**Finding the biaxial strain in the (0001) plane that gives Si6SnC7 (R3m) its wanted band gap**

Calculations with LDA in SIESTA tell us at which biaxial strain in the (0001) plane the band gap of Si6SnC7 (R3m) equals 0.735 eV within 0.020 eV. Before these calculations, the crystal structures were relaxed with r2SCAN. The available runs use 0, +1, +2 and +3 %, and nothing lies in between.

A first run at 0 % returns 0.614 eV. The search starts at the end of the available range, but the value there is too low. As a result, every remaining candidate lies on one side, and +1 % comes next. It yields 0.734 eV. That is close enough to the target of 0.735 eV, and the search ends here.